# Search among crystals of space group P-31m by maximum zone-centre phonon frequency without LO shift

Which of 8 crystals of space group P-31m has a maximum zone-centre phonon frequency without LO shift of 622.57 cm⁻¹, within 10.00 cm⁻¹, is determined by calculating the maximum zone-centre phonon frequency without LO shift for one candidate at a time with SevenNet-0 in SevenNet 0.13.0.

Earlier calculations give the volume per atom of every candidate, as listed in the following table.

| candidate | volume per atom (Å³) |
|---|---|
| Au5Pb2O6 | 16.5 |
| Nb6CN2 | 14.0 |
| SrBi2Se6 | 32.7 |
| Cu2SnF6 | 13.3 |
| Cu5Pb2O6 | 13.9 |
| Nb6AsC5 | 12.6 |
| Na5Pb2O6 | 16.0 |
| Hg2SnF6 | 17.6 |

For crystals of space group P-31m, earlier results indicate that the maximum zone-centre phonon frequency without LO shift is mostly lower where the volume per atom is larger. Candidates are chosen accordingly.

A value of 293.11 cm⁻¹ is calculated for the first candidate, Hg2SnF6. As the last value lies below the target, Nb6AsC5, with a smaller volume per atom of 12.6 Å³, follows. It yields 652.06 cm⁻¹. From a straight line through the two most recent points, a volume per atom of about 13.0 Å³ is expected to meet the target. Among those left, Cu2SnF6 (13.3 Å³) is nearest, and its result is 390.60 cm⁻¹. From the results so far and the rule guiding the search, a volume per atom between 12.6 Å³ and 13.3 Å³ is indicated for the wanted crystal. No untried candidate falls in this range, and the search is ended after three runs. The closest result was obtained for Nb6AsC5, with 652.06 cm⁻¹.